The aim is to find which of 9 crystals that contain gallium has a transverse speed of sound of 5.4 km/s, within 0.1 km/s. The transverse speed of sound is calculated with PET-MAD-S 1.6 in UPET 0.3.1, one candidate at a time. The following table lists the candidates together with their known mean atomic mass.

```
candidate    structure  mean atomic mass (u)
V2Ga            I4/mmm                 57.20
YGaN2           P4/mmm                 46.66
GaIn4Sb5          Imm2                113.78
GaInCu2Se4       I-42m                 78.44
ZnGaCuSb2         Pmmm                 88.43
Y3ScGa2N6           Cm                 44.60
Ga2In2SbAs3        R3m                 89.45
GaIn4Sb3P2          Cm                 95.62
Sc2GaN3         I4/mmm                 33.61
```

Earlier results for crystals that contain gallium show that those with a higher mean atomic mass mostly have a lower transverse speed of sound. This trend guides the choice of the next candidate. The search starts with Ga2In2SbAs3. Its calculated transverse speed of sound is 2.3 km/s. Since the last result is too low, Sc2GaN3 is chosen next for its lower mean atomic mass of 33.61 u. The calculation gives 5.3 km/s. This crystal is therefore the one that was looked for, and the search ends here.